The goal is a minimum direct gap of 3.2 eV, within 0.1 eV. There are 11 crystals of space group R3m to choose from, and each is calculated with LAK in VASP only when needed. The crystal structures were relaxed beforehand with r2SCAN, a different method from the one used for these values.

Below, the known mean atomic mass of each candidate is listed:

| candidate | mean atomic mass (u) |
|---|---|
| Si3Ge4Sn | 62 |
| GeTe | 100 |
| Sc3AlInN5 | 35 |
| ZnCdTe2 | 108 |
| GaIn3As4 | 89 |
| Si6SnC7 | 27 |
| MgZnTe2 | 86 |
| YSc2In2N5 | 48 |
| KSiAsO | 40 |
| Al3In2Sb2As3 | 78 |
| Al3In2As3P2 | 60 |

The choice is guided by earlier results for crystals of space group R3m, where a smaller minimum direct gap is mostly found together with a higher mean atomic mass.

We start with Al3In2As3P2. Its minimum direct gap comes out as 1.9 eV.

With the value below the target, Si6SnC7 is chosen for its lower mean atomic mass of 27 u. It yields 3.1 eV.

Since the result lies within the tolerance, the search is over and this crystal is the one sought.